# A search among crystals of space group Pmm2 for a chosen maximum zone-centre phonon frequency without LO shift

I sought, among 16 crystals of space group Pmm2, a crystal with a maximum zone-centre phonon frequency without LO shift of 222.58 cm⁻¹ within 20.00 cm⁻¹. The maximum zone-centre phonon frequency without LO shift was computed with PET-OMat-S in UPET 0.3.1, one candidate at a time. The following table shows the mean atomic mass for each candidate, known in advance.

```json
[
  {"candidate": "Hf3Ta5N8", "mean atomic mass (u)": 97.02},
  {"candidate": "HfTiV2N4", "mean atomic mass (u)": 48.03},
  {"candidate": "Zr2HfNbO8", "mean atomic mass (u)": 48.49},
  {"candidate": "In2B2AsN3", "mean atomic mass (u)": 46.03},
  {"candidate": "Y2ScAsN4", "mean atomic mass (u)": 44.21},
  {"candidate": "Ga2In2Sb3As", "mean atomic mass (u)": 101.16},
  {"candidate": "HgPbTeSe", "mean atomic mass (u)": 153.59},
  {"candidate": "ZrVN2", "mean atomic mass (u)": 42.55},
  {"candidate": "Pd12Sn3Sb", "mean atomic mass (u)": 109.68},
  {"candidate": "Zn3Pt3Sn2", "mean atomic mass (u)": 127.35},
  {"candidate": "Cu3Ag3GeSn", "mean atomic mass (u)": 88.20},
  {"candidate": "Ti2V3Mo3", "mean atomic mass (u)": 67.05},
  {"candidate": "GaInSbN", "mean atomic mass (u)": 80.08},
  {"candidate": "TaCrN2", "mean atomic mass (u)": 65.24},
  {"candidate": "TiGeSnC", "mean atomic mass (u)": 62.80},
  {"candidate": "AlGaSbP", "mean atomic mass (u)": 62.36}
]
```

To choose among the candidates, I rely on a trend seen in earlier results for crystals of space group Pmm2: where the mean atomic mass is higher, the maximum zone-centre phonon frequency without LO shift is mostly lower.

The first candidate is GaInSbN, with a maximum zone-centre phonon frequency without LO shift of 525.93 cm⁻¹.

The result is above the target. Moving to a higher mean atomic mass, I took Zn3Pt3Sn2, at 127.35 u, which gives 224.28 cm⁻¹.

This crystal is the one sought, and two runs were enough to find it.